A search among crystals that contain palladium for a chosen Debye temperature

I sought, among 11 crystals that contain palladium, a crystal with a Debye temperature of 180.99 K within 5.00 K. The Debye temperature was computed with PET-OMat-S in UPET, one candidate at a time.

For each candidate the mean atomic mass is already known. It is listed in the following table.

| candidate | mean atomic mass (u) |
|---|---|
| Ni2PdPt (R-3m) | 105 |
| PdPt3Si3Ge (Pm) | 106 |
| Zr4Ni3PdSn4 (P-43m) | 94 |
| Fe3Co2Ni6Pd (Pm) | 62 |
| Pd2SiGe (P4mm) | 78 |
| PdPtSn8 (C222) | 125 |
| Zr2Pd (I4/mmm) | 96 |
| PdPtGe2 (Pmc2_1) | 112 |
| LiMgPd2 (Heusler) | 61 |
| Cu5PdSn2 (Pmm2) | 83 |
| SrPd2 (cubic Laves) | 100 |

Earlier results for crystals that contain palladium show that those with a higher mean atomic mass mostly have a lower Debye temperature. I use this to guide the choice of the next candidate.

A first calculation, for Cu5PdSn2, gives 259.87 K. As the value is too high, I went on to PdPt3Si3Ge, whose mean atomic mass of 106 u is higher. The calculation gives 300.11 K. Contrary to expectation, PdPt3Si3Ge moves the result away from the target. The mean atomic mass is thus only a partial guide, but I keep to the search. As the value is too high, I went on to PdPtSn8, whose mean atomic mass of 125 u is higher. The calculation gives 180.70 K. With this, I have found the crystal sought. The search took three runs.